How the pressure controls the mean nearest-neighbour distance of Al3InN4 (Pm-3m)

We seek the pressure at which Al3InN4 (Pm-3m) has a mean nearest-neighbour distance of 2.0958 Å. A deviation of 0.0010 Å is accepted. The mean nearest-neighbour distance is calculated with LDA, using VASP. Runs are possible at 0, 3, 6 and 9 GPa, and at no other setting.

The first run, at 0 GPa, gives 2.1119 Å. The current value is too high. We recall that pressure usually brings the atoms closer together. This points to 6 GPa as the next setting, and the calculation gives 2.0957 Å.

That value falls within the tolerance, and the search stops here. An interpolation between the runs places the exact value of 2.0958 Å at about 5.96 GPa.